We search 15 crystals that contain arsenic for a minimum direct gap of 4.52 eV, within 0.20 eV, running r2SCAN+rVV10 in VASP for one candidate at a time. Before these calculations, the structures were relaxed with PBEsol. The table below gives the known mean atomic mass of every candidate.

| candidate | mean atomic mass (u) |
|---|---|
| CoAs2 (P2_1/c) | 69.59 |
| NaAs3H2O9 (P-1) | 26.25 |
| Al2GaIn3As3P3 (Cm) | 65.49 |
| Y2AsPO8 (I-42d) | 34.31 |
| AuAsP2Se7 (C2) | 80.60 |
| ScGaAsP (R3m) | 55.14 |
| AlIn2As3 (P3m1) | 80.23 |
| GaIn2As3 (Imm2) | 87.35 |
| In3As2P (P3m1) | 87.55 |
| YAsO4 (I4_1/a) | 37.97 |
| RuAs2 (Pnnm) | 83.64 |
| Ga4Sb2AsP (Cm) | 78.54 |
| ScAsO4 (I4_1/amd) | 30.65 |
| In4AsP3 (P3m1) | 78.39 |
| Cd2As2O7 (C2/m) | 44.24 |

Earlier results for crystals that contain arsenic show that those with a higher mean atomic mass mostly have a smaller minimum direct gap. We use this to guide the choice.

The first candidate is In3As2P, with a minimum direct gap of 0.38 eV.

Because the result is too low, ScAsO4 is calculated next. Its mean atomic mass of 30.65 u is lower, and it yields 4.32 eV.

The result is close enough to 4.52 eV, so we have found the crystal we were after.